The aim is to find, among 10 crystals that contain selenium, one with a band gap of 3.310 eV to within 0.100 eV. Each candidate is calculated in turn with G0W0@HSE06 in VASP. The crystal structures had been relaxed with r2SCAN before these calculations. The mean atomic masses of the candidates, known in advance, are:

```
candidate  structure  mean atomic mass (u)
AlCuSe2        I-42d                  62.1
TeSeO6           R-3                  37.8
MgZnSe2          R3m                  61.9
MgSnPbSe3       P3m1                  97.9
LiAlSe2        I-42d                  48.0
ZnBeTeSe        Pmm2                  70.2
Zn2CdSeS2       P3m1                  64.4
MgGa2Se4       I-42m                  68.5
Pb3Te2Se       P-3m1                 159.3
BiSbSeO2        Cmmm                  88.3
```

Among crystals that contain selenium, a higher mean atomic mass has mostly gone with a smaller band gap in earlier results, and the search uses this as a guide.

The first result, for BiSbSeO2, is 0.549 eV. To raise the value, the next candidate has a lower mean atomic mass. This is TeSeO6 at 37.8 u, giving 3.265 eV. This crystal falls within the tolerance and is therefore the match. The search took two runs.